Which of 11 crystals that contain lead has a band gap of 1.11 eV, within 0.10 eV? To answer this, the band gap is computed for each candidate in turn, with HSE06@PBE in GPAW. Structural relaxation preceded these calculations and was performed with PBE. The mean atomic mass of each candidate is already known and is listed below.

| candidate | structure | mean atomic mass (u) |
|---|---|---|
| MoPb2O5 | C2/m | 73.8 |
| Cs2PbO3 | Cmc2_1 | 86.8 |
| SiGe2PbO8 | P3 | 42.4 |
| Ba2PbO4 | Pbam | 78.0 |
| HfSn2Pb3O9 | P4/mmm | 78.8 |
| Cs2GePbBr6 | P4/mmm | 102.5 |
| Sr4Zr2SnPbO12 | P4/m | 52.5 |
| CdPb2SeS2 | P3m1 | 111.7 |
| Ba2SnPbO6 | C2/m | 69.7 |
| WPbO4 | I4_1/amd | 75.8 |
| RbPbCl3 | cubic perovskite | 79.8 |

In selecting candidates, use was made of the observation that crystals that contain lead with a higher mean atomic mass mostly have a smaller band gap, according to earlier results.

1. Starting with RbPbCl3, the calculated value is 2.77 eV.
2. The value exceeds the target. The next candidate therefore has a higher mean atomic mass: Cs2GePbBr6, at 102.5 u, which gives 1.61 eV.
3. To lower the result, a candidate with a higher mean atomic mass is selected: CdPb2SeS2 (111.7 u), giving 1.14 eV.

The target is met by CdPb2SeS2, at 1.14 eV, after three runs.